Searching among crystals of space group I-4m2 that contain nitrogen for a prescribed effective hole mass

Which of 10 crystals of space group I-4m2 that contain nitrogen has an effective hole mass of 0.42 mₑ, within 0.02 mₑ, is examined here with PBE in VASP, the effective hole mass being calculated for one candidate at a time.

The following table lists the candidates together with their band gap, taken from earlier calculations.

```
candidate	band gap (eV)
Al2GaP2N	0.37
Y2AlInN4	1.63
Sc2InBN4	0.68
AlGa4N5	1.94
Y2GaInN4	1.39
YSc2AlN4	0.45
YSc2GaN4	0.67
La3Ti2N3O4	1.04
Sc2GaInN4	1.55
Y2ScInN4	0.83
```

Earlier results indicate that, within crystals of space group I-4m2 that contain nitrogen, the effective hole mass mostly rises with the band gap: those with a larger band gap have a larger effective hole mass. The search was directed on this basis.

The search is begun with Y2AlInN4, giving 0.85 mₑ. To lower the result, a crystal with a smaller band gap is selected: YSc2GaN4 (0.67 eV). Its calculation yields 0.29 mₑ. From a straight line through the last two points, the target is expected near a band gap of 0.89 eV. Among those remaining, Y2ScInN4 (0.83 eV) is nearest, and its calculation gives 0.41 mₑ. This crystal is therefore the one that was sought, and the search was concluded after three runs.